The aim was to find which of 11 crystals of space group P-42_1m had a band gap of 3.69 eV, within 0.20 eV. The band gap was calculated for one candidate at a time with HSE06 in VASP 6.6.1. Before these calculations, the structures were relaxed with PBEsol.

Known values of the mean atomic mass for the candidates were as follows.

| candidate | mean atomic mass (u) |
|---|---|
| AlPO4 | 20.33 |
| TiGeO4 | 30.75 |
| TaMoO4 | 56.82 |
| ZnWSe4 | 94.18 |
| HfAg4Se2S2 | 92.45 |
| YAgTe2 | 112.99 |
| WS3 | 70.00 |
| TiAg4Se2S2 | 77.93 |
| Y2Si3N4O3 | 30.51 |
| LiSbTe2 | 95.97 |
| WO3 | 57.96 |

The search drew on earlier results for crystals of space group P-42_1m, in which a higher mean atomic mass mostly coincided with a smaller band gap.

First, LiSbTe2 was calculated. Its band gap came out as 0.00 eV. The result lay below the target. The next candidate, Y2Si3N4O3, had a lower mean atomic mass (30.51 u) and gave 4.12 eV. The last two results, joined by a straight line, pointed to a mean atomic mass of about 37.34 u. Among the remaining crystals, TiGeO4 was closest at 30.75 u, giving 3.25 eV. The search, aimed at 3.69 eV, stopped with no candidate left to try in the indicated range. The data collected and the rule guiding the search put the mean atomic mass of the wanted crystal between 30.51 u and 30.75 u. The closest value obtained was 4.12 eV, for Y2Si3N4O3.